For SrTe (rock salt), the aim is an isotopically pure lattice thermal conductivity at 300 K of 7.9 W/(m K) within 0.1 W/(m K). The biaxial strain in the (001) plane is varied, and each setting is calculated with PBEsol in VASP 6.6.1. The available settings for this search are -0.8, 0, +0.8 and +1.6 %, so the answer has to be taken from these alone.

A first calculation at -0.8 % gives a value of 10.4 W/(m K). With the first run at the extreme setting and its value too high, there is no room to move outward. The search proceeds with +0.8 % and obtains 8.7 W/(m K). From a straight line through the latest two values, the target falls at roughly +1.55 %. Running the nearest setting, +1.6 %, gives 7.8 W/(m K). This lies within the tolerance, which completes the search.

The complete set of runs, in order of execution, is given in the table that follows.

```
strain (%),"lattice thermal conductivity at 300 K, single isotopes (W/(m K))"
-0.8,10.4
0.8,8.7
1.6,7.8
```